Among 15 crystals that contain zinc, we look for one whose band gap is 2.06 eV, to within 0.10 eV. Each candidate is calculated separately with WC, using SIESTA.

Before starting, it helps to recall the formation energy of the candidates, known from earlier calculations:

```
candidate     structure  formation energy (eV/atom)
Mn3Zn4Ni           Cmmm                       −0.03
CaZn5            P6/mmm                       −0.25
CaZnO2             Pmmn                       −2.29
Zn2AlInO5      P6_3/mmc                       −2.01
MgZn2CdO4         I-42m                       −1.67
Zn2Al3InO8         R-3m                       −2.51
MnZn3        Cu3Au type                       −0.05
Mg2ZnCd5O8           Pm                       −1.51
Y2ZnRh           P4/mmm                       −0.60
MgZn2O3           I-4m2                       −1.93
MgZnSiO4             Cm                       −2.32
MgZn2Cd3O6         P3m1                       −1.54
ZnCdSn2Sb4          I-4                        0.05
Mg2Zn3Se2S3         R3m                       −0.94
MgZnO2           Pmc2_1                       −2.23
```

To choose among the candidates, we use a trend seen in earlier results for crystals that contain zinc: those with a higher formation energy mostly show a smaller band gap.

For CaZn5, the first crystal we calculate, the band gap is 0.00 eV. The result is below the target. We therefore choose a candidate with a lower formation energy, namely Zn2AlInO5 at −2.01 eV/atom, and obtain 1.71 eV. From a linear estimate based on the last two runs, the target should lie at a formation energy near −2.37 eV/atom. The closest candidate left is MgZnSiO4, with −2.32 eV/atom. Its result is 2.58 eV. The last two results give a linear estimate. The target should lie at a formation energy of about −2.13 eV/atom. Among those left, MgZnO2 is closest at −2.23 eV/atom. It yields 2.02 eV. The result lies within the tolerance, which makes this the crystal sought. No further candidates need to be checked.